Adjusting biaxial strain in the (0001) plane to obtain a given in-plane stress for Mg3Sb2 (P-3m1)

Using VASP with LAK, I determine at which biaxial strain in the (0001) plane the in-plane stress of Mg3Sb2 (P-3m1) is -3.7 GPa, to within 0.3 GPa. The protocol allows runs at -3, -1.5, +1.5 and +3 % and at no other settings.

At +1.5 %, the first calculation yields 1.5 GPa. So far the value is too high. It is known that more stretching needs more tensile stress. I therefore choose -1.5 % as the next setting and obtain -1.7 GPa.

Drawing a straight line through the last two runs puts the target at roughly -3.4 %. I take -3 %, the nearest available, and get -3.7 GPa. This is within the tolerance, so I stop here.